The question here is which of 13 sheets that contain selenium has an electron affinity of 4.54 eV, within 0.06 eV. We calculate the electron affinity one candidate at a time, with rVV10 in VASP 6.6.1.

Here is the band gap for each candidate, as found in earlier calculations.

| candidate | form | band gap (eV) |
|---|---|---|
| AsSe2 | single layer | 1.43 |
| GaAsP2Se6 | 2 layers | 0.68 |
| BiSe2 | 3 layers | 0.71 |
| MoSeS | 2 layers | 1.17 |
| Al2Ge2Se5 | single layer | 0.21 |
| PtSe2 | 2 layers | 0.31 |
| ZrSeS | 2 layers | 0.73 |
| Sb2Se3 | single layer | 0.74 |
| HfIn2Se3 | single layer | 0.51 |
| Al2Se5 | single layer | 1.42 |
| PbSeO3 | 3 layers | 2.80 |
| PtSnSe4 | single layer | 0.76 |
| WMoSe4 | single layer | 1.41 |

For sheets that contain selenium, earlier calculations suggest that as band gap rises, electron affinity tends to fall. The choice of the next candidate follows this trend.

To begin, we calculate PbSeO3 and obtain 3.19 eV. Below target. Going to a smaller band gap, we calculate WMoSe4 (1.41 eV) and get 3.93 eV. The last two results, joined by a straight line, point to a band gap near 0.26 eV. Running PtSe2, whose band gap of 0.31 eV is the nearest among those left, gives 4.84 eV. A straight line through the last two results puts the target at a band gap of about 0.67 eV. Of the candidates left, GaAsP2Se6 comes nearest with 0.68 eV, and it gives 4.53 eV. Since the value is within the tolerance, this is the crystal the search was meant to find.